For NbC (P6_3/mmc), the thickness of a film with (0001) faces is varied until the work function equals 3.541 eV within 0.004 eV. Each run is a PBE calculation in VASP 6.6.1. The accessible settings are limited to 4.4, 6.7, 8.9 and 11.1 Å.

At 4.4 Å, the first result is 3.506 eV. The extreme setting used first gave a value below the target, so the search continues on one side only, with 8.9 Å. The result is 3.539 eV. The target of 3.541 eV is met within tolerance, and the search stops here.